**Finding the biaxial strain in the (110) plane that gives AlGa2As3 (P-4m2) the wanted minimum direct gap**

The question is at which biaxial strain in the (110) plane the minimum direct gap of AlGa2As3 (P-4m2) reaches 0.802 eV, within 0.030 eV. We answer it with TPSS calculations in VASP 6.6.1. Before these calculations, the crystal structures had already been relaxed with PBEsol. We can only run the calculation at a fixed set of settings, namely 0, +1.5, +3 and +4.5 %.

Our first setting is +3 %, and it gives 0.591 eV.

That's too low, but one run doesn't tell us which way to go, so we try +1.5 % next. It gives 0.788 eV. That is within the tolerance, so the search ends here, after two runs.